### Setting the volume per atom of ZrVSe2S2 (Pm) by strain along [001] under uniaxial stress

The goal is the strain along [001] under uniaxial stress at which ZrVSe2S2 (Pm) has a volume per atom of 20.352 Å³, to within 0.020 Å³. Each run uses PBE+D3(BJ) in GPAW 26.7.0. Calculations can be done for -1, 0, +1 and +2 % and for no other setting.

The first run, at 0 %, gives 20.130 Å³. The value so far is too low. Since stretching a crystal usually gives it more volume, the next setting is +1 %. It gives 20.239 Å³. A straight line through the last two runs reaches the target near +2.0 %. The nearest available setting is +2 %, which gives 20.347 Å³. That is within the tolerance, so no further run is needed. Total: three runs.